Setting the elastic constant C12 of Pb (fcc) by adjusting the pressure

Using PBEsol as run in VASP 6.6.1, calculations are performed for Pb (fcc) at several values of the pressure until its elastic constant C12 lies within 2.0 GPa of 57.6 GPa. It should be kept in mind that the runs are restricted to the settings 0, 1, 2 and 4 GPa.

As a starting point, a run at 0 GPa yields 43.1 GPa. With the first run at an extreme setting and its value too low, all remaining choices lay on one side. Of these, 1 GPa was taken next. Its result was 47.6 GPa. Drawing a straight line through the last two runs places the target near 3.2 GPa. The closest setting that can be used is 4 GPa, and there the result is 60.9 GPa. Since the results at 1 GPa and 4 GPa bracket the target, a setting between them, 2 GPa, is tried next and gives 52.2 GPa. Since the target of 57.6 GPa falls between the results for 2 GPa and 4 GPa, and these are neighbouring settings, no setting in between is available to try. Neither result is within the tolerance, so the search stops here. The better of the two is 4 GPa, with 60.9 GPa, and interpolating linearly gives about 3.2 GPa as the point where the target would be met.